Searching films that contain indium for a target surface energy

Which of 12 films that contain indium has a surface energy of 0.6 J/m², to within 0.1 J/m²? We calculate the surface energy one candidate at a time with MACE-MPA-0 in MACE.

The mean nearest-neighbour distance of each candidate is known from previous calculations and is given in the table.

| candidate | crystal structure | film | mean nearest-neighbour distance (Å) |
|---|---|---|---|
| Sc2InN3(10-10) | P-3m1 | 8.4 Å | 2.0986 |
| AlInP2(11-20) | R3m | 8.1 Å | 2.3995 |
| InAlN2(11-20) | P3m1 | 6.6 Å | 1.9181 |
| AlInO3(11-20) | R3m | 11.4 Å | 1.9123 |
| In3Ag2(0001) | P-3m1 | 11.7 Å | 2.9359 |
| AlIn2Sb3(100) | I-4m2 | 9.1 Å | 2.7635 |
| AlGa3In2N6(10-10) | P31m | 4.9 Å | 1.9210 |
| CaAlInO4(11-20) | R3m | 6.8 Å | 1.9725 |
| In5Sb2AsP2(11-20) | R3m | 8.7 Å | 2.6377 |
| YInN2(110) | P4/mmm | 9.5 Å | 2.3528 |
| AlIn2Sb2As(010) | Imm2 | 13.3 Å | 2.6497 |
| Lu3InN4(010) | C2/m | 8.3 Å | 2.2538 |

The choice is guided by a trend seen in earlier results for films that contain indium: a larger mean nearest-neighbour distance mostly means a lower surface energy.

The first candidate is YInN2(110), and its surface energy comes out as 0.8 J/m². This is too high, so we go to a crystal with a larger mean nearest-neighbour distance: AlInP2(11-20), whose mean nearest-neighbour distance is 2.3995 Å. It gives 0.6 J/m². The search ends here, since this crystal is the one sought.